Target: a volume per atom of 11.53 Å³ for Mg4Ga2O7 (P6_3/mmc), with a tolerance of 0.06 Å³. The setting to vary is the pressure, and the calculations use MACE-MPA-0 in MACE 0.3.16. Only the settings 0, 4, 8 and 16 GPa are available, so the search is limited to these values.

We start at 0 GPa and get 11.68 Å³. So far the result is too high. We know that pressure lowers the volume per atom, so the next run uses 8 GPa. It gives 11.09 Å³. The target lies between the results at 0 GPa and 8 GPa, so we run at 4 GPa, which lies between them. It gives 11.36 Å³. No setting meets the tolerance. The target 11.53 Å³ falls between 0 GPa and 4 GPa, two neighbouring settings, and the closer of the two is 0 GPa at 11.68 Å³. Interpolating linearly between them gives about 1.9 GPa.

Below is the full list of runs, kept in the order in which they were done.

| pressure (GPa) | volume per atom (Å³) |
|---|---|
| 0 | 11.68 |
| 8 | 11.09 |
| 4 | 11.36 |